At which strain along [100] under uniaxial stress does the transverse strain of MnNiSeS (Pmc2_1) come to -0.45 %, within 0.04 %? To answer this, PBEsol calculations are run in VASP at several settings. Runs are available only at the following settings: -1, -0.5, +0.5 and +1 %.

The first run, at +0.5 %, gives -0.22 %.

The next setting follows from the fact that a crystal that is stretched in one direction usually shrinks across it. Since the value so far is too high, the run is made at +1 %, and the result is -0.44 %. This value matches -0.45 % within the tolerance, which ends the search.